# Finding a target band gap among crystals of two elements

Which of 11 crystals of two elements has a band gap of 4.0 eV, within 0.2 eV? This is answered by calculating the band gap of one candidate at a time, with PBE+D3 in Quantum ESPRESSO 7.5. The calculations use structures that had first been relaxed with PBE. Below, the candidates are listed with their mean atomic mass, which did not need to be calculated for the search.

| candidate | structure | mean atomic mass (u) |
|---|---|---|
| SiC | wurtzite | 20.05 |
| In2O3 | P6/mmm | 55.53 |
| ZnO | P4_2/mnm | 40.69 |
| NaCl | rock salt | 29.22 |
| InN | wurtzite | 64.41 |
| ZnO | wurtzite | 40.69 |
| SiO2 | P6_422 | 20.03 |
| CdS | zinc blende | 72.23 |
| AlSn2 | I4/mmm | 88.13 |
| CdTe | P3_221 | 120.00 |
| CdTe | zinc blende | 120.00 |

Among crystals of two elements, earlier results suggest that the band gap mostly falls as the mean atomic mass rises. The search uses this to choose the next candidate.

The first candidate is AlSn2, and its band gap comes out as 0.0 eV. To bring the result up, the search picks a crystal with a lower mean atomic mass: SiC (20.05 u). It gives 2.3 eV. Too low, so the next choice is SiO2, whose mean atomic mass is lower (20.03 u). The result is 5.6 eV. The search ends here without a match. Judging by the results so far and by the rule that guided the search, the wanted crystal should have a mean atomic mass between 20.03 u and 20.05 u, but none of the untried candidates lies in that range. The closest result was that of SiO2, at 5.6 eV.